Our goal was a minimum direct gap of 3.13 eV, within 0.01 eV, for MgSeO4 (Cmcm). The question was which biaxial strain in the (001) plane gave this, and we found out by calculation with PBE in GPAW. We restricted ourselves to -1.5, 0, +1.5 and +3 %, because no calculations could be carried out at any other setting.

As a starting point we chose 0 %. The result was 3.08 eV. The result was too low. With only one point we could not know which way to go, so a second run at +3 % followed. It gave 2.91 eV. The last two runs defined a straight line, which met the target at about -0.9 %. We chose -1.5 % as the nearest setting, and it gave 3.13 eV. This met the target of 3.13 eV within the tolerance, so we stopped.